This section searches 12 films that contain oxygen for one whose ionisation energy is 6.3 eV, within 0.1 eV. Each candidate is calculated in turn with PBEsol in VASP.

The table below collects the mean nearest-neighbour distance of the candidates, as found in earlier calculations.

```
candidate         crystal structure                    film  mean nearest-neighbour distance (Å)
ZrO2(010)                    P2_1/c                   5.2 Å                                 1.98
ScGa2InO6(10-10)              P-3m1                   8.6 Å                                 1.95
Mg2ZnCdO4(11-20)               R-3m                   7.7 Å                                 2.07
La2ZnNiO6(11-20)                R-3                   5.5 Å                                 1.96
SnO2(100)                      Pbcn                   9.5 Å                                 2.02
Y2O3(0001)                        –  10 Å, Y at the surface                                 2.16
TaFeO4(001)                  P2_1/c                   5.1 Å                                 1.87
KScO2(11-20)                   R-3m                   4.8 Å                                 2.21
BSbO4(100)                      I-4                   4.8 Å                                 1.50
ScInO3(11-20)              P6_3/mmc                   3.4 Å                                 2.00
ScGaO3(001)                    Pnma                   5.0 Å                                 1.93
BaLa2HfO6(001)                    –  9 Å, La at the surface                                 2.17
```

Since earlier results for films that contain oxygen show that those with a larger mean nearest-neighbour distance mostly have a lower ionisation energy, the mean nearest-neighbour distance of each candidate offered a guide to where its ionisation energy would lie.

For the first candidate, La2ZnNiO6(11-20), the calculated ionisation energy is 6.0 eV. The result lies below the target. The next candidate therefore has a smaller mean nearest-neighbour distance: ScGaO3(001), at 1.93 Å, which gives 6.6 eV. The result lies above the target. The next candidate therefore has a larger mean nearest-neighbour distance: ScGa2InO6(10-10), at 1.95 Å, which gives 6.4 eV. This matches the target of 6.3 eV, so the search stops with this crystal.